Finding a target Young's modulus among crystals of three elements

MACE-MPA-0 calculations in MACE are used to find, among 9 crystals of three elements, one with a Young's modulus of 483 GPa. A result within 10 GPa counts as a match. Candidates are calculated one by one. The table lists the volume per atom of each candidate, taken from earlier calculations.

| candidate | volume per atom (Å³) |
|---|---|
| Fe3Pd2Re3 (Amm2) | 13.776 |
| IrRuSi2 (Pmn2_1) | 14.004 |
| Zr5C2N3 (I4/mmm) | 12.620 |
| NiAg2Hg (C2/m) | 17.112 |
| LaTaTe4 (Cmc2_1) | 32.337 |
| Mg2Zn3Se5 (R3m) | 25.114 |
| KHgTe (C2/m) | 36.888 |
| FeNi2Mo (Pmmm) | 12.296 |
| TaNb3C4 (Pmmm) | 11.370 |

Earlier data on crystals of three elements link the volume per atom to the Young's modulus. A larger volume per atom there mostly means a lower Young's modulus. This directs the search.

FeNi2Mo is calculated first. It gives 225 GPa.

The result is below the target. The next candidate should have a smaller volume per atom. TaNb3C4, at 11.370 Å³, gives 477 GPa.

The search ends with this crystal, after two runs. Its result is within the tolerance.